Among 10 crystals that contain silver, we look for one whose mean nearest-neighbour distance is 2.440 Å, give or take 0.030 Å, using MACE-MPA-0+D3(BJ) in MACE to calculate one candidate after another.

The mean atomic mass of every candidate is already known and listed below.

| candidate | structure | mean atomic mass (u) |
|---|---|---|
| InAgI4 | P2/m | 122 |
| LiGa2AgSe4 | I-4 | 71 |
| AgI | wurtzite | 117 |
| ScAgBr4 | P2/m | 79 |
| Cs2Ag2SiGeO6 | C2 | 57 |
| TaAgN2 | R-3m | 79 |
| Na3AgO2 | R-3m | 35 |
| Cs3AgO | P6_3/mmc | 105 |
| ScAgSeO | I4_1md | 62 |
| AgBr | rock salt | 94 |

A pattern from earlier results for crystals that contain silver helps here: those whose mean atomic mass is higher mostly have a mean nearest-neighbour distance that is larger.

The first candidate is Cs3AgO, with a mean nearest-neighbour distance of 3.038 Å. The value is above the target, so the next choice is ScAgSeO, with a lower mean atomic mass of 62 u, and it gives 2.231 Å. A straight-line estimate from the last two runs calls for a mean atomic mass of around 73 u. Next comes LiGa2AgSe4, the nearest remaining candidate at 71 u, which gives 2.461 Å. That is close enough to the target to end the search, after three runs, with this crystal.